You wanted to know which of the 11 crystals of three elements has a band gap of 2.205 eV, within 0.100 eV. Since the band gap has to be calculated for one candidate at a time, I ran them one after another with vdW-DF-cx in Quantum ESPRESSO 7.5. The geometries come from an earlier relaxation with PBEsol, not from these calculations. The table below lists the mean atomic mass of each candidate, which was already known.

| candidate | structure | mean atomic mass (u) |
|---|---|---|
| ZrVSi2 | Immm | 50 |
| Cd5SeS4 | Cm | 77 |
| Li5BrCl4 | Immm | 26 |
| AlNiCu2 | R-3m | 53 |
| HfNiSn | half-Heusler | 119 |
| W3MoO12 | I4mm | 52 |
| Al3CdPd2 | Fmm2 | 68 |
| KAuF6 | R-3m | 44 |
| CaMgS2 | R-3m | 32 |
| Al3InPd2 | Fmm2 | 68 |
| AlGa5N6 | P3m1 | 38 |

Earlier results for crystals of three elements show that those with a higher mean atomic mass mostly have a smaller band gap, and I used this to guide the choice.

My first choice was Li5BrCl4, and its band gap turned out to be 5.705 eV.

Being too high, the result pointed to a crystal with a higher mean atomic mass. That was Al3CdPd2, at 68 u, with a result of 0.000 eV.

A linear estimate from the last two results gives a mean atomic mass of roughly 52 u, so I took W3MoO12, the nearest of those left at 52 u, and got 0.389 eV.

This was too low, which called for a lower mean atomic mass. I chose CaMgS2 at 32 u, and the result was 2.654 eV.

On a straight line through the previous two points the target falls at a mean atomic mass of about 36 u. Taking the nearest candidate left, AlGa5N6 (38 u), gave 2.148 eV.

This is therefore the crystal the search was meant to find, reached after five runs.